Calculations with MACE-MPA-0 in MACE are made for one candidate after another, to find which of 13 crystals of four elements has an elastic constant C11 of 118.9 GPa within 10.0 GPa.

Earlier calculations give the formation energy of each candidate, listed below.

<table>
<tr><th>candidate</th><th>structure</th><th>formation energy (eV/atom)</th></tr>
<tr><td>CoPd2IrGe2</td><td>P4/nmm</td><td>-0.277</td></tr>
<tr><td>CsLiNb2O6</td><td>P4/mmm</td><td>-2.391</td></tr>
<tr><td>Ti2Pt2SiGe</td><td>R3m</td><td>-0.902</td></tr>
<tr><td>Ta4AlTe4Se4</td><td>F-43m</td><td>-0.629</td></tr>
<tr><td>Cd6PtRuC2</td><td>P4/mmm</td><td>0.921</td></tr>
<tr><td>Ti2NbCN2</td><td>P3m1</td><td>-1.303</td></tr>
<tr><td>Al2GaSbP2</td><td>P3m1</td><td>-0.350</td></tr>
<tr><td>Sr2HfGeO6</td><td>Fm-3m</td><td>-2.987</td></tr>
<tr><td>ZnCuSi2O6</td><td>R3</td><td>-2.047</td></tr>
<tr><td>Y2Sc2GaN5</td><td>R3m</td><td>-1.418</td></tr>
<tr><td>ZrHfMo2N4</td><td>P4/mmm</td><td>-1.001</td></tr>
<tr><td>LaAl2GaO6</td><td>R3</td><td>-2.871</td></tr>
<tr><td>GaInSbN</td><td>P3m1</td><td>0.074</td></tr>
</table>

For crystals of four elements, previous results indicate that the elastic constant C11 is mostly lower where the formation energy is higher. Candidates are chosen accordingly.

1. The calculation for Ti2NbCN2, the first candidate, gives an elastic constant C11 of 480.4 GPa.
2. As the value is above the target, Cd6PtRuC2 is tried next, having a higher formation energy (0.921 eV/atom). It yields 128.3 GPa.

This crystal is the one sought, and the search ends here.